The biaxial strain in the (001) plane is varied for ScFeAu2O4 (C2/m). The aim is a density of 8.754 g/cm³, with a tolerance of 0.010 g/cm³. VASP computes each run with r2SCAN. We can run the calculation at -1, -0.5, 0, +0.5 and +1 %, and at no other setting.

At 0 %, the first run yields 8.815 g/cm³. The value so far is too high. We know that stretching a crystal usually lowers its density. The next setting is therefore +1 %. It gives 8.693 g/cm³. From the last two runs, a straight line gives about +0.50 %. We take +0.5 %, the nearest setting. It returns 8.754 g/cm³. That lies within the tolerance. The search took three runs.